A search over share of Al replaced by In for the wanted density of AlSb (zinc blende)

Here is the question. At which share of Al replaced by In does the density of AlSb (zinc blende) reach 5.38 g/cm³, within 0.06 g/cm³? We answer it with PBE calculations in VASP 6.6.1. There are runs at 0, 25, 50, 75 and 100 %. Those are the only settings we can use.

The first run is at 50 %. It gives 4.83 g/cm³.

Too low. With only one point, the direction is unclear. A second run at 25 % gives 4.48 g/cm³.

Draw a straight line through the last two runs. It hits the target at about 89 %. The nearest setting we can use is 100 %, and it gives 5.37 g/cm³.

That result falls inside the tolerance. The search ends here, with three runs in total.

The table below lists every run described so far. They appear in the order in which they were done.

| share replaced (%) | density (g/cm³) |
|---|---|
| 50 | 4.83 |
| 25 | 4.48 |
| 100 | 5.37 |